Target: a minimum direct gap of 2.18 eV for AsI3 (R-3), within 0.01 eV. Variable: pressure. Method: r2SCAN+D3(BJ) in GPAW. Only the settings 0, 0.5, 1 and 1.5 GPa are accessible to the calculations.

Starting point: 0 GPa, with a result of 2.44 eV. The first run used the outermost setting and gave a value that is too high. Only settings on one side remain, so the next run uses 1 GPa. It gives 2.19 eV. With this result inside the tolerance of the target, the search is complete.